This entry records the search for the thickness of a film with (001) faces at which the density of states near the Fermi level of TiSi2 (Cmcm) reaches 0.418 states/eV per atom, within 0.006 states/eV per atom. Each run is an r2SCAN calculation performed in VASP 6.6.1. Relaxation of the crystal structures had been carried out beforehand with PBEsol. Calculations are available only at the following settings: 3.6, 5.3, 7.1 and 8.9 Å.

The initial setting is 3.6 Å, and the corresponding result is 0.638 states/eV per atom.

At the extreme setting used first, the value was too high. This leaves only the settings on one side to be tried. The run at 7.1 Å gives 0.417 states/eV per atom. The result is within the tolerance, so no further run is needed. In total, two runs were made.